# Finding the strain along [100] under uniaxial stress at which HfMo3N4 (C2/m) reaches a target volume per atom

The question: at which strain along [100] under uniaxial stress does the volume per atom of HfMo3N4 (C2/m) reach 10.659 Å³, within 0.008 Å³? We answer it with MACE-MPA-0 calculations in MACE. Only 0, +1.2, +2.4 and +3.6 % can be used as settings.

Starting at 0 % gives 10.639 Å³. We try +1.2 % next, because the value is too low and stretching a crystal usually gives it more volume. The run gives 10.677 Å³. The search ends without a match. The target of 10.659 Å³ falls between the results for 0 % and +1.2 %. These are neighbouring settings, but both miss the tolerance. We report +1.2 %, which gives 10.677 Å³. Linear interpolation puts the target near +0.6 %.